Aim of this series: the share of Te replaced by Se giving ZnCd3Te4 (P-43m) a mean nearest-neighbour distance of 2.6807 Å within 0.0090 Å, found from runs with LDA in VASP. Only the settings 0, 25, 50, 75 and 100 % were available for runs.

Started at 100 %. Result: 2.4975 Å.

The result of the first run, made at an end of the range of settings, was too low. That left only the settings on one side. 75 % was tried next and gave 2.5250 Å.

Still short of the target after a step in the right direction, so the setting was moved on to 25 %. Result: 2.5861 Å.

Since the last step had not gone far enough, the next run went further, to 0 %, and gave 2.6790 Å.

The result lay within the tolerance, so the search stopped there.